Searching among crystals that contain titanium for a chosen density

Among 13 crystals that contain titanium, we look for one whose density is 2.917 g/cm³, to within 0.200 g/cm³. Each candidate is calculated separately with PBEsol, using GPAW 26.7.0.

For every candidate the mean atomic mass is known in advance, as listed below.

| candidate | structure | mean atomic mass (u) |
|---|---|---|
| LiTi | CsCl type | 27.4 |
| Ti2AgPt | P4/mmm | 99.7 |
| TiWSeS | P3m1 | 85.7 |
| Ti2CoNiO6 | R3 | 30.9 |
| Zr2HfTiO8 | I-4 | 44.7 |
| HfTiSi2Ge2 | F222 | 71.3 |
| TiCoF6 | P4/mmm | 27.6 |
| Ti3IrSi4 | Pm | 56.0 |
| TiPb3O6 | P4/mmm | 76.5 |
| Ba2ZrTiO6 | P4mm | 51.0 |
| TiNbMoSi6 | P2 | 45.0 |
| TiVO4 | Cmmm | 27.1 |
| Zr3TiO8 | Pm-3m | 37.5 |

The choice is guided by what earlier results show for crystals that contain titanium. Within this group, a higher mean atomic mass mostly comes with a higher density.

Our starting candidate is Ti3IrSi4. Its density turns out to be 6.559 g/cm³. Since the value is too high, the next candidate should have a lower mean atomic mass. We take LiTi, with 27.4 u, which gives 2.925 g/cm³. Since this falls within the tolerance, this crystal is the answer, found after two runs.